### The minimum direct gap of WTeO6 (P6/mmm) and the biaxial strain in the (11-20) plane needed to hit the target

I wanted to find the biaxial strain in the (11-20) plane at which WTeO6 (P6/mmm) has a minimum direct gap of 0.5 eV (tolerance 0.1 eV), so I ran VASP 6.6.1 with r2SCAN at several settings. Any run I do has to be at one of -1.2, 0, +1.2 and +2.4 %, as no other settings are possible.

My first run, at 0 %, gave 0.8 eV.

That is too high, and from one run I couldn't tell which way to go, so I tried +2.4 % next. It gave 0.2 eV.

Following a straight line through the last two results, I expected the target near +1.2 %. So I tried +1.2 %, the nearest setting, and got 0.5 eV.

This is close enough to 0.5 eV, and the search ended with that run.